Effective electron mass across crystals of two elements: a search for a target value

The target is an effective electron mass of 0.36 mₑ, with a tolerance of 0.03 mₑ. We compute candidates from 17 crystals of two elements one after the other, using r2SCAN in the unnamed plane-wave code.

The following table gives the minimum direct gap of the candidates, as obtained in earlier calculations.

```
candidate           minimum direct gap (eV)
SiO2 (P6_322)                          6.22
ZnSe (zinc blende)                     1.87
PbTe (rock salt)                       1.10
GeC (R3m)                              3.60
Ge3As4 (P31c)                          0.31
Sn2Te5 (C2/m)                          0.70
NaSb (P2_1/c)                          0.88
GaN (wurtzite)                         2.35
Cd3P2 (Ia-3)                           0.48
HfO2 (rutile)                          4.53
SnO2 (rutile)                          1.77
SnC (P3m1)                             1.05
SiS2 (I-42d)                           3.70
CrSi2 (P6_422)                         0.79
BaO (rock salt)                        2.38
SiO2 (P6_422)                          6.49
CaF2 (fluorite)                        8.29
```

For crystals of two elements, earlier results link a larger minimum direct gap with a larger effective electron mass in most cases. The next choice relies on this.

The first candidate is SiO2 (P6_422), and its effective electron mass comes out as 0.52 mₑ.

This is too high, so we take a crystal with a smaller minimum direct gap next: SiS2, whose minimum direct gap is 3.70 eV. It gives 0.51 mₑ.

Since the result is too high, we go to a smaller minimum direct gap: GaN, at 2.35 eV, gives 0.18 mₑ.

From a linear estimate through the last two points, the target lies at a minimum direct gap of about 3.09 eV. GeC, at 3.60 eV, comes closest and returns 0.35 mₑ.

The value meets the target of 0.36 mₑ within the tolerance, so this crystal is the one we want.